I go through 12 crystals that contain gallium one by one, calculating the mean nearest-neighbour distance with PBEsol in Quantum ESPRESSO 7.5, until one is within 0.0300 Å of 2.6159 Å.

The mean atomic mass is already known for every candidate:

| candidate | structure | mean atomic mass (u) |
|---|---|---|
| AlGa2SbAs2 | I-4m2 | 73 |
| ScAl2GaN4 | R-3m | 28 |
| SrGa2O4 | Cc | 42 |
| TaGaPt | half-Heusler | 149 |
| Ga2InBP4 | Pm | 49 |
| GaBAsN | Pmm2 | 42 |
| Ga2CdS4 | I-4 | 54 |
| Ga7Sb2As2P3 | R3m | 70 |
| Al4GaP5 | R3m | 33 |
| Ga2TeS | P4/mmm | 75 |
| ScGa2BiO6 | R3 | 49 |
| YGa3N4 | Pmmm | 44 |

I go by a trend from earlier results for crystals that contain gallium: the ones with a higher mean atomic mass mostly also have a larger mean nearest-neighbour distance.

I begin with GaBAsN and get 1.8221 Å. Since the value is too low, I pick TaGaPt, whose mean atomic mass is higher at 149 u. Result: 2.5951 Å. Done. TaGaPt reaches 2.5951 Å, close enough to 2.6159 Å, after two runs.